For ReWS4 (P-6m2), the pressure required to bring the density of states near the Fermi level to 0.492 states/eV per atom, within 0.007 states/eV per atom, was established by a series of LDA calculations with PySCF 2.15.1. Prior to these calculations, all structures were relaxed at the rev-vdW-DF2 level. Only the settings 0, 2, 4 and 6 GPa could be sampled in the calculations.

The search was started at 0 GPa, where 0.608 states/eV per atom was found. The first run sat at the edge of the available settings and exceeded the target. The search therefore moved inward to 4 GPa, where the result was 0.496 states/eV per atom. This is within the tolerance, and the search was therefore ended.